For ZnS (zinc blende), the pressure is varied until the band gap equals 3.354 eV within 0.020 eV. All runs use G0W0@PBE in ABINIT. The crystal structures had been relaxed with a different method, PBE, before these calculations. Runs can be performed at the following settings only: 0, 2, 4 and 6 GPa.

The search begins at 0 GPa, which gives 3.105 eV. An extreme setting was used first and produced a result below the target. Only one side of the range is left to search. 4 GPa gave 3.349 eV. The target of 3.354 eV is met within the tolerance. The search is complete after two runs.